Share of Zr replaced by Hf as a control parameter for the lattice parameter b of ZrO2 (Pca2_1)

For ZrO2 (Pca2_1), the share of Zr replaced by Hf is sought at which the lattice parameter b comes to 5.0917 Å, with a tolerance of 0.0040 Å. Each run is a MACE-MPA-0+D3(BJ) calculation in MACE 0.3.16. Calculations are available only at 0, 25, 50, 75 and 100 %.

The initial run is made at 75 % and gives 5.0512 Å.

The result lies below the target. To find out which way to move, a second run is made at 100 %, giving 5.0294 Å.

From a linear estimate through the last two points, the target lies at about 29 %. The next run therefore uses 25 % and gives 5.0914 Å.

The result is close enough to 5.0917 Å to lie within the tolerance, so the search stops here.